# Screening of films that contain aluminium for a target band gap

Among 15 films that contain aluminium, the one with a band gap of 4.062 eV, within 0.100 eV, is sought. The band gap is calculated for one candidate at a time with r2SCAN in the unnamed plane-wave code. The mean nearest-neighbour distance of each candidate, known from earlier calculations, is listed in the following table.

| candidate | crystal structure | film | mean nearest-neighbour distance (Å) |
|---|---|---|---|
| Al3NiRu(110) | I4mm | 6.5 Å | 2.47 |
| AlCuAg(100) | Imm2 | 9.1 Å | 2.56 |
| ZnAlPS(11-20) | R3m | 17.2 Å | 2.31 |
| AlWO4(110) | C2/m | 14.5 Å | 1.87 |
| Al3GaO6(11-20) | R-3 | 9.8 Å | 1.80 |
| Al2CoNi(110) | P4/mmm | 11.9 Å | 2.42 |
| TaAlGe(0001) | – | 9 Å, Al at the surface | 2.64 |
| TiAl4(11-20) | R-3m | 4.4 Å | 2.72 |
| AlGaAsN(11-20) | P3m1 | 7.2 Å | 1.99 |
| Al2Co(001) | I4/mmm | 4.1 Å | 2.49 |
| AlGa3As2P2(010) | Cm | 9.8 Å | 2.37 |
| AlP(11-20) | wurtzite | 9.7 Å | 2.33 |
| AlInP2(11-20) | P3m1 | 10.0 Å | 2.39 |
| Al3GaP2N2(11-20) | P3m1 | 3.5 Å | 1.97 |
| Ti2AlN(11-20) | P6_3/mmc | 6.0 Å | 2.17 |

In earlier results for films that contain aluminium, the mean nearest-neighbour distance and the band gap mostly change in opposite directions. This relation, limited to films that contain aluminium, served as a guide in the search.

For AlP(11-20), the first candidate, the band gap is calculated to be 2.294 eV. Since the value is too low, the search moves to a smaller mean nearest-neighbour distance. For Al3GaP2N2(11-20), with 1.97 Å, 3.049 eV is obtained. This result is too low, so a crystal with a smaller mean nearest-neighbour distance is taken next: Al3GaO6(11-20), with a mean nearest-neighbour distance of 1.80 Å. It gives 4.130 eV. This crystal is thus the one sought, and no further candidates were calculated. In total, three runs were made.